### Search over the share of Os replaced by Co for a specified density in AlOs (CsCl type)

This workflow searches for the share of Os replaced by Co that brings the density of AlOs (CsCl type) to 6.3 g/cm³ (tolerance 0.4 g/cm³). Each run is a PBEsol calculation in VASP 6.6.1. Only the settings 0, 25, 50, 75 and 100 % are available for runs in this workflow.

The first run, at 75 %, gives 8.3 g/cm³. The result exceeds the target. To establish the direction, a further run is made at 50 %, returning 10.0 g/cm³. The last step went the wrong way, so the next run is at 100 %, on the other side. It gives 6.3 g/cm³. This meets the target of 6.3 g/cm³ within the tolerance, which concludes the search.